# A crystal of required minimum direct gap, sought among crystals of space group R3m

Candidates are drawn from 11 crystals of space group R3m, and for each in turn the minimum direct gap is calculated with PBE in CP2K. The aim is a value of 1.2 eV, within 0.1 eV. The crystal structures had previously been relaxed with PBEsol.

The known mean atomic masses of the candidates are as follows.

```
candidate,mean atomic mass (u)
AlGa4As5,68.05
Mg4Cd3Se3S4,57.11
BaSr2TiMoO8,44.95
Cd5SeS4,76.93
Y2ScGaN4,43.56
Sc2AlInN4,35.97
AlGa4P5,46.07
AlGa4N5,37.59
Mg5SeS4,32.87
Cd4HgSe4S,99.82
SrTiO3,36.70
```

Among crystals of space group R3m, a higher mean atomic mass has mostly gone with a smaller minimum direct gap in earlier results, and the choice is guided by this.

For AlGa4N5, the first candidate, the minimum direct gap comes out at 2.0 eV. The value lies above the target, so Mg4Cd3Se3S4, whose mean atomic mass of 57.11 u is higher, is calculated next, giving 1.2 eV. As the value meets the target of 1.2 eV within the tolerance, the search ends with this crystal.